## Band gap of WSe2 (P6_3/mmc) as a function of number of layers

The workflow varies the number of layers for WSe2 (P6_3/mmc). It stops when the calculated band gap is within 0.04 eV of 1.59 eV. All runs use HSE06@PBE in GPAW. Before these calculations, the structures had been relaxed with rev-vdW-DF2. Runs are possible only at the following settings: 1, 2, 3 and 5 layers.

Run one uses 1 layer. It yields 2.21 eV.

With 2 layers, the second run gives 1.83 eV. It is chosen because the first run, made at the end of the range, gave a value that is too high. Only one side of the range was left to search.

The direction was right, but the step was too small. A run at 5 layers, further along, follows. The result is 1.49 eV.

The results at 2 layers and 5 layers bracket the target. The next run therefore uses 3 layers, which lies between them. It gives 1.61 eV.

The result matches the target of 1.59 eV within the tolerance. No further runs are needed.

The table that follows gives all runs in the sequence in which they were carried out.

```
layers  band gap (eV)
1                2.21
2                1.83
5                1.49
3                1.61
```